At which biaxial strain in the (0001) plane does the volume per atom of HfSeS (P3m1) reach 23.093 Å³, to within 0.040 Å³? Calculations with MACE-MPA-0+D3(BJ) in MACE 0.3.16 are used to find out. Only the settings -1, -0.5, 0, +0.5 and +1 % are available for calculation.

The search starts at +0.5 %. The result there is 22.924 Å³. The current value is too low. It is known that stretching a crystal usually gives it more volume, so the appropriate next step is +1 %, for which the value is 23.108 Å³. That is close enough to the target to count, and the search ends here.